We want the strain along [11-20] under uniaxial stress at which the transverse strain of LaFeO3 (R-3c) reaches 0.3 %, within 0.1 %, and we find it with r2SCAN calculations in the unnamed code. We can only run calculations at -2, -1, +1 and +2 %, so those are the settings we have to work with.

The first run, at +2 %, gives −0.5 %.
Right now we are too low. Here the physics helps: a crystal that is stretched in one direction usually shrinks across it. That points us to −1 %, which gives 0.3 %.
This one lands close enough to 0.3 %, inside the tolerance, and the search ends.